Worked example: searching crystals of space group Cm for a target minimum direct gap

The task: among 10 crystals of space group Cm, find one with a minimum direct gap of 0.43 eV, give or take 0.06 eV. Each candidate is calculated separately with PBE, using GPAW. The structures used here were relaxed beforehand with PBEsol. For every candidate the mean atomic mass is already known. Here it is:

```
candidate,mean atomic mass (u)
Ga2SiGeO7,32
WMo2TeO12,43
In2Cd3GeO8,55
SnSeS,77
Ga5SbAs2P2,68
GaIn5As3P3,80
ScIn3O6,49
AlGa4InAs6,73
Y3AlGa2N6,43
AlGa3P4,45
```

Among crystals of space group Cm, a higher mean atomic mass has mostly gone with a smaller minimum direct gap in earlier results, which tells us where to look. The first candidate is In2Cd3GeO8. Its minimum direct gap comes out as 0.58 eV. Since the result exceeds the target, the next candidate has a higher mean atomic mass. This is Ga5SbAs2P2 (68 u), which gives 0.60 eV. Contrary to what we expected, Ga5SbAs2P2 is further from the target. Clearly, more than the mean atomic mass matters. Since the result exceeds the target, the next candidate has a higher mean atomic mass. This is AlGa4InAs6 (73 u), which gives 0.47 eV. This crystal fits the target, and the search is done.